**Target formation energy: a search over crystals that contain boron**

We searched 10 crystals that contain boron for a formation energy of 0.953 eV/atom within 0.080 eV/atom, calculating one candidate at a time with LDA in VASP 6.6.1. Earlier calculations give the mean nearest-neighbour distance of each candidate:

```
candidate         structure  mean nearest-neighbour distance (Å)
GaB2AsN2                 Cm                                 1.71
Ga4B2Sb3P3               P1                                 2.19
MgB2                 P6/mmm                                 1.99
BAs               NiAs type                                 2.29
LaNiBN               P4/nmm                                 1.86
AlBAsN                P-6m2                                 1.87
Lu2FeNi3B4C2           C222                                 1.82
Sc3Al3Ga2In3BN12         P3                                 1.89
GaBN2                 P-6m2                                 1.68
MnAu3B2C2             P-6m2                                 2.01
```

Among crystals that contain boron, a larger mean nearest-neighbour distance has mostly gone with a higher formation energy in earlier results. The choice follows this.

1. We start with Lu2FeNi3B4C2, which gives −0.556 eV/atom.
2. Too low. Next is Ga4B2Sb3P3, with the larger mean nearest-neighbour distance of 2.19 Å, giving −0.029 eV/atom.
3. Below the target, hence BAs next, whose mean nearest-neighbour distance of 2.29 Å is larger. Result: 0.946 eV/atom.

The target, 0.953 eV/atom, is met within tolerance, so the search ends with this crystal after three runs.